The task is to find a biaxial strain in the (100) plane for YSc4InN6 (Cm). At that biaxial strain in the (100) plane, the density should be 5.359 g/cm³, within 0.010 g/cm³. Calculations with PET-OMAD-S in UPET answer this. The settings at which a calculation may be performed are restricted to -1, 0, +1 and +2 %.

The search begins at 0 %. There the value is 5.434 g/cm³. So far the result was too high. It is known that stretching a crystal usually lowers its density. That pointed to +2 % as the next setting. The run gave 5.290 g/cm³. Draw a straight line through the last two results. It meets the target near +1.0 %. The closest setting is +1 %, which gives 5.362 g/cm³. The target is met within the tolerance. That ends the search after three runs.